The task is to pick out, from 9 crystals that contain caesium, a crystal whose density is 2.830 g/cm³ within 0.040 g/cm³. Each candidate is calculated in turn with PET-OMat-S, using UPET.

For every candidate the mean atomic mass is already available, as shown in the following table.

| candidate | mean atomic mass (u) |
|---|---|
| CsMnAs (P4/nmm) | 87.6 |
| Cs5AgSe3 (P-62m) | 112.1 |
| Cs7K5In2As6 (Pm) | 90.3 |
| CsPbI3 (P4/mbm) | 144.2 |
| Cs3HBr2 (P-6m2) | 93.3 |
| CsC8 (P6/mmm) | 25.4 |
| CsLi2CuS2 (P-6m2) | 45.7 |
| Cs4SnPbSe6 (Cm) | 110.9 |
| Cs2LiSbI6 (Fm-3m) | 115.6 |

Among crystals that contain caesium, a higher mean atomic mass has mostly gone with a higher density in earlier results. That helped decide which candidate to try.

1. Starting with Cs2LiSbI6, the result was 4.311 g/cm³.
2. That is too high, so the next candidate has a lower mean atomic mass: CsC8, with 25.4 u. It gave 2.853 g/cm³.

Since that is close enough to 2.830 g/cm³, this crystal is the one the search was meant to find, and the search ends after two runs.